Our target is a band gap of 0.414 eV for AlInAs2 (P-4m2), with a tolerance of 0.005 eV. The setting we vary is the biaxial strain in the (001) plane, and each run uses PBE in VASP 6.6.1. The workflow can run calculations only at -1, 0, +1 and +2 %.

The first run, at 0 %, gives 0.476 eV.
The value is too high. With only one run we cannot tell the direction, so we try +1 % next and get 0.446 eV.
From a straight line through the last two points, the target should lie near +2.1 %. The nearest setting we can use is +2 %, and it gives 0.412 eV.
The result is within the tolerance, which ends the search.